At which strain along [0001] under uniaxial stress does the band gap of Zn2SeS (P3m1) come to 1.39 eV, within 0.01 eV? Calculations with PBEsol in VASP are used to answer this. Calculations are available only at the following settings: -1, -0.5, 0, +0.5 and +1 %.

At 0 %, the first run yields 1.34 eV. The value is too low. One run does not indicate the direction, so a second run follows at +1 %, giving 1.28 eV. The linear estimate from the last two runs is about −0.83 %. The run is made at −1 %, the nearest available setting, and gives 1.39 eV. This lies within the tolerance of the target value, and the search ends here.